Among 11 crystals that contain tin, one with a density of 12.149 g/cm³, within 0.300 g/cm³, is to be found. Candidates are calculated one at a time with PET-OMAD-S in UPET.

The candidates, with their known mean atomic mass:

| candidate | structure | mean atomic mass (u) |
|---|---|---|
| Au2Sn | P6_3/mmc | 170.9 |
| Hf3SnO8 | P-43m | 65.2 |
| CdAgIrSn | P2_1 | 132.8 |
| MgNi2Sn | Heusler | 65.1 |
| Si10Ge5Sn | P1 | 47.7 |
| Si2SnPbC2 | Cm | 67.7 |
| Si3Sn | I-42d | 50.7 |
| Si3Ge2Sn | P3m1 | 58.0 |
| Sn3N4 | P31c | 58.9 |
| La2ZnPd2Sn | Pc | 112.5 |
| In3Ag3SnSb | Pmm2 | 113.6 |

The choice was guided by earlier results for crystals that contain tin: where the mean atomic mass is higher, the density is mostly higher as well. The first candidate is Si3Ge2Sn, with a density of 4.193 g/cm³. Too low. Next comes Au2Sn, whose mean atomic mass is higher (170.9 u). Result: 14.483 g/cm³. A linear estimate from the last two results places the target near a mean atomic mass of 145.3 u. The closest remaining candidate, CdAgIrSn at 132.8 u, gives 12.085 g/cm³. This crystal is the one sought, and the search ends.